We used CP2K with PBE+D3(BJ) to work out which biaxial strain in the (0001) plane gave GeBi2I2 (R-3m) a mean nearest-neighbour distance of 3.0986 Å, allowing 0.0030 Å either way. Only the settings -2.4, -1.2, 0, +1.2 and +2.4 % are admissible for the calculations.

We opened with a run at 0 %. It returned 3.0735 Å. Since stretching a crystal usually moves its atoms apart, and our value was too low, we went to +1.2 % next. It came out at 3.0866 Å. The linear estimate from the last two runs put the target at about +2.3 %, so we went to +2.4 %, the nearest available setting. That gave 3.1001 Å. That fell inside the tolerance, and we were done after three runs.